Searching crystals of space group P4mm for a chosen mean nearest-neighbour distance

We look for a mean nearest-neighbour distance of 2.61 Å, within 0.03 Å, among 16 crystals of space group P4mm. Each candidate is calculated separately. The method is r2SCAN+D3(BJ), the unnamed program.

For each candidate we already know the mean atomic mass:

```
candidate	mean atomic mass (u)
Cd3Sn5O8	66.17
KNbO3	36.00
CdCuSn2O4	59.67
NbCuRhRu	90.11
LiTi4CuAg2	59.71
Ti2CuRu	65.09
La3Ti3Al2C2	63.83
Cu2Bi2SeSO2	86.01
MgSnO2	43.75
Y3Ti3Al2C2	48.83
ZnSnO2	54.02
BaTiO3	46.64
Ti2CuAg	66.79
NbGaRhRu	91.65
LiTi2Ag	52.64
Zn3Sn5O8	57.36
```

For crystals of space group P4mm, earlier results link mean atomic mass and mean nearest-neighbour distance. Where the mean atomic mass is higher, the mean nearest-neighbour distance is mostly larger too. This helps us pick candidates. First we calculate MgSnO2. Its mean nearest-neighbour distance is 2.04 Å. The result is too low. A crystal with a higher mean atomic mass should help. We choose Cu2Bi2SeSO2, at 86.01 u, and get 2.35 Å. This lies below the target. So we move to a higher mean atomic mass. NbGaRhRu has 91.65 u and gives 2.61 Å. This is the crystal we want. It took three runs to find it.